Determination of the pressure at which Li5Cl2F3 (R-3m) attains a target density

The pressure at which the density of Li5Cl2F3 (R-3m) reaches 2.53 g/cm³, within 0.01 g/cm³, was sought by calculations at the PBEsol level with VASP. No runs can be carried out except at 0, 1.5, 3 and 6 GPa.

The starting point was 0 GPa, for which 2.40 g/cm³ was found. So far the result is too low. It is known that pressure raises the density. Accordingly, 1.5 GPa is chosen as the next setting, and 2.46 g/cm³ is obtained. A straight line through the last two runs reaches the target at about 3.2 GPa. The nearest available setting, 3 GPa, was used next and gave 2.53 g/cm³. The target of 2.53 g/cm³ is thus met within the tolerance, and the search is ended after three runs.